Which thickness of a film with (110) faces gives ZnS (zinc blende) a minimum direct gap of 2.41 eV? A deviation of up to 0.03 eV is accepted. The minimum direct gap is calculated with LDA in CP2K. Before these calculations, each structure was relaxed with PBEsol. Runs are possible only at 3.8, 7.6, 11.4 and 15.1 Å.

At 15.1 Å, the result is 2.18 eV. The value from the first run is too low. That run used an extreme setting, so every remaining setting lies on one side. We try 7.6 Å next and get 2.40 eV. That is within the tolerance, so no further run is needed. Total: two runs.